The aim is to identify, among 13 crystals of four elements, a crystal whose effective hole mass is 1.29 mₑ within 0.07 mₑ. Candidates are calculated sequentially with r2SCAN, using GPAW. Values of band gap for the candidates, as obtained in earlier calculations, are collected below.

| candidate | structure | band gap (eV) |
|---|---|---|
| Cs3RbGa4S8 | C2 | 3.70 |
| MgZn5Al4N8 | C2 | 1.73 |
| Al2PbB2O7 | R32 | 4.96 |
| Sc2ZnGeO6 | P-6m2 | 0.54 |
| Sr4MgZnN4 | Cmmm | 0.51 |
| Be3Cd3SeS5 | P3m1 | 2.10 |
| Y3AgAs2Te2 | P-4m2 | 1.30 |
| Sc3AgAs2Te2 | P-4m2 | 1.12 |
| YNbNi2Sn2 | R3m | 0.50 |
| Zn5HgTe3S3 | P3m1 | 0.51 |
| ZrHfSi2O8 | Immm | 2.22 |
| ZnCd2HgS4 | P3m1 | 1.10 |
| Sc2Al3B3N8 | Pm | 2.55 |

The selection relies on a trend seen in earlier results for crystals of four elements: a larger band gap mostly accompanies a larger effective hole mass.

1. Starting with Y3AgAs2Te2, the calculated effective hole mass is 0.95 mₑ.
2. The result is too low. The next candidate therefore has a larger band gap: MgZn5Al4N8, at 1.73 eV, which gives 1.33 mₑ.

This lies within the tolerance, which identifies this crystal as the one sought.